This section locates, by PBE calculations in VASP 6.6.1, the biaxial strain in the (001) plane for which the volume per atom of Li3AsO4 (Pmn2_1) equals 10.93 Å³ within 0.01 Å³. Calculations are available only at 0, +0.5, +1 and +1.5 %.

A first run at 0 % returns 10.84 Å³.

The value so far is too low. Since stretching a crystal usually gives it more volume, the next run used +1 %, which gave 11.00 Å³.

A straight line through the last two runs reaches the target at about +0.56 %. The nearest available setting, +0.5 %, gives 10.92 Å³.

This result lies within the tolerance, which ends the search after three runs.